Which of the films that contain germanium has the wanted ionisation energy

Task: among 10 films that contain germanium, find one with an ionisation energy of 3.9 eV, within 0.1 eV. The ionisation energy is calculated one candidate at a time with PBE in GPAW.

The mean nearest-neighbour distance of every candidate is known from earlier calculations and listed below.

```
candidate,crystal structure,film,mean nearest-neighbour distance (Å)
Si3GeC4(010),Cm,4.3 Å,1.717
MgGeN2(11-20),P3m1,4.9 Å,1.871
GePbSe2(110),P4/mmm,6.0 Å,2.665
Li2CdSiGe2(11-20),R3m,4.3 Å,2.543
Si2GeN4(001),P2_1/m,13.6 Å,1.743
GePb3C2(11-20),P3m1,4.0 Å,2.312
HfGeTe4(110),Cmc2_1,11.5 Å,2.742
In2Ge2O7(110),C2/m,16.0 Å,1.852
Ge6P2N4O3(110),–,"9 Å, P at the surface",1.861
Ge3C(11-20),P6_3mc,9.1 Å,2.109
```

Among films that contain germanium, those with a larger mean nearest-neighbour distance mostly have a lower ionisation energy, according to earlier results. The choice follows that.

Si3GeC4(010) comes first, with an ionisation energy of 4.7 eV. To bring the value down, the next candidate has a larger mean nearest-neighbour distance: Ge3C(11-20) (2.109 Å). It returns 4.3 eV. The last two points suggest, on a straight line, a mean nearest-neighbour distance of about 2.501 Å. With 2.543 Å, Li2CdSiGe2(11-20) is the closest remaining choice, giving 3.9 eV. That matches 3.9 eV within the tolerance, so this is the crystal.